The task is to bring the lattice parameter a of In2SbAs (P3m1) to 4.36 Å, within 0.01 Å, by changing the pressure. Each run is a PBEsol calculation in GPAW 26.7.0. Only a fixed set of settings can be used. These are 0, 1.5, 3 and 4.5 GPa.

The first run, at 0 GPa, gives 4.44 Å. So far the result is too high. Because pressure usually shortens the lattice parameters, the next setting is 3 GPa. It gives 4.35 Å. This meets the target. The search is over after two runs. An interpolation between the runs puts exactly 4.36 Å at about 2.67 GPa.